Calculations with PBEsol, run in VASP, are used to find the biaxial strain in the (001) plane at which In2Fe2SeC (P4mm) has a strain normal to the plane of -0.811 % to within 0.200 %. No settings other than -1.6, -0.8, +0.8 and +1.6 % are available for calculation.

At -0.8 %, the first result is 0.841 %. Because a crystal that is stretched in a plane usually gets thinner across it, a value that is too high points towards +1.6 %. That setting yields -1.890 %. Drawing a straight line through the last two results gives about +0.65 %, so the next run is at +0.8 %, the nearest setting. It gives -0.898 %. This is within the tolerance, so the search ends.